Here the task is to pick, out of 13 crystals of space group R3m that contain phosphorus, one whose minimum direct gap is 1.775 eV, within 0.060 eV. Each candidate is run separately with revTPSS in VASP. Structures came from an earlier relaxation with PBEsol. The mean atomic mass is already known for every candidate, as listed below.

\begin{tabular}{lr}
\hline
candidate & mean atomic mass (u) \\
\hline
Al4SbAs2P & 51 \\
Ga5As2P3 & 59 \\
Al3Ga2AsP4 & 42 \\
Ga3In2As4P & 77 \\
SrSnPCl & 68 \\
Al2AsP & 40 \\
Al3In2AsP4 & 51 \\
BaSnPCl & 81 \\
AlBP2 & 25 \\
Al5As4P & 47 \\
Ga5As4P & 68 \\
Al3InAs2P2 & 51 \\
GaAlP2 & 40 \\
\hline
\end{tabular}

To pick the next candidate, it helps that earlier results for crystals of space group R3m that contain phosphorus show the minimum direct gap mostly falling as the mean atomic mass rises: a higher mean atomic mass tends to mean a smaller minimum direct gap.

For GaAlP2, the first candidate, the calculation gives 2.105 eV. That is too high, so a crystal with a higher mean atomic mass comes next: Al4SbAs2P, whose mean atomic mass is 51 u. It gives 0.895 eV. A straight line through the last two results puts the target at a mean atomic mass of about 43 u. Of those left, Al3Ga2AsP4 comes nearest (42 u), and it gives 1.756 eV. It falls within the tolerance, so the crystal has been found.